Among 11 films that contain phosphorus, we want one whose work function comes to 4.598 eV, within 0.050 eV. Calculations run one candidate at a time with PBE in VASP 6.6.1. The table below lists the mean nearest-neighbour distance for each candidate, taken from earlier calculations.

| candidate | crystal structure | film | mean nearest-neighbour distance (Å) |
|---|---|---|---|
| TaPO(010) | P2_1/c | 8.5 Å | 2.0766 |
| MnP(001) | Pnma | 5.8 Å | 2.2803 |
| GaP(0001) | R-3m | 19.3 Å | 2.3232 |
| Ir2P(111) | antifluorite | 12.9 Å | 2.4017 |
| LaY3P4(100) | I4/mmm | 8.7 Å | 2.8150 |
| B6P(10-11) | R-3m | 9.5 Å | 1.7557 |
| NbP(110) | I4_1md | 8.3 Å | 2.4807 |
| HfP(001) | rock salt | 10.5 Å | 2.5196 |
| InP(001) | – | 14 Å, In at the surface | 2.7342 |
| ZrP2(010) | Pnma | 3.5 Å | 2.3535 |
| LiNi2AgP2(100) | – | 8 Å, Ag at the surface | 2.3123 |

Past results for films that contain phosphorus point the way: a larger mean nearest-neighbour distance has mostly come with a smaller work function, and the choice follows from that.

The search begins with ZrP2(010). Its work function is 4.483 eV. That is too low, so a crystal with a smaller mean nearest-neighbour distance is next: LiNi2AgP2(100), whose mean nearest-neighbour distance is 2.3123 Å. It gives 4.930 eV. The value lies above the target, and GaP(0001), whose mean nearest-neighbour distance of 2.3232 Å is larger, is tried next. The result is 4.561 eV. This crystal meets the requirement, which finishes the search after three runs.